**Matching a required minimum direct gap within a set of crystals with the antifluorite structure**

Calculations with WC in Quantum ESPRESSO were run on one candidate at a time to find which of 8 crystals with the antifluorite structure had a minimum direct gap of 2.31 eV, within 0.08 eV. Earlier calculations had already given volume per atom for every candidate. These values are listed below.

| candidate | volume per atom (Å³) |
|---|---|
| Rb2O | 25.0 |
| Rb2Te | 50.2 |
| Li2S | 15.2 |
| Li2O | 8.1 |
| Li2Se | 17.5 |
| Rb2Se | 41.9 |
| Li2Te | 22.5 |
| Rb2S | 37.9 |

In earlier results for crystals with the antifluorite structure, a smaller minimum direct gap was mostly found where the volume per atom was larger. This trend guided the search.

Starting with Rb2Te, the result was 2.22 eV. The result was below the target, so the next candidate had a smaller volume per atom. This was Rb2S (37.9 Å³), which gave 2.49 eV. A straight line through the last two results gave about 46.1 Å³ for the volume per atom at the target. The candidate left closest to this was Rb2Se, at 41.9 Å³, and it gave 2.27 eV. Its result lay close enough to the target of 2.31 eV, so this was the crystal that was looked for.